## Strain along [11-20] under uniaxial stress as a means of setting the transverse strain of WMoTe3S (P3m1)

For WMoTe3S (P3m1), the question is which strain along [11-20] under uniaxial stress brings the transverse strain to -0.21 %, within 0.04 %. This is answered by calculations with rev-vdW-DF2 in VASP. Runs are limited to -2, -1, +1 and +2 %, and no intermediate settings are available.

Starting at +2 %, we obtain -0.40 %.

Physically, a crystal that is stretched in one direction usually shrinks across it. As the value so far is too low, the next run was made with -1 %, which yields 0.19 %.

A straight line through the last two runs reaches the target at about +1.0 %. The nearest available setting is +1 %, which gives -0.20 %.

This agrees with the target of -0.21 % within the tolerance, and the search ends after three runs.